# The share of C replaced by Ge at which C (diamond) reaches a target longitudinal speed of sound

Calculations with PBEsol in GPAW 26.7.0 were used to find the share of C replaced by Ge at which C (diamond) has a longitudinal speed of sound of 17.7 km/s, within 0.7 km/s. Runs can be performed at 0, 25, 50, 87.5 and 100 %, and at no other setting.

We started at 87.5 % and obtained 5.2 km/s. The value was too low, but one run cannot show the direction. We therefore ran a second calculation at 50 % and obtained 8.2 km/s. The last run approached the target but did not reach it. The next run, further along at 25 %, yielded 10.5 km/s.

The direction was right, but the step too small. We therefore continued to 0 % and obtained 18.0 km/s. This meets the tolerance. In total, the search required four runs. An interpolation between the runs places the exact value of 17.7 km/s at about 1.0 %.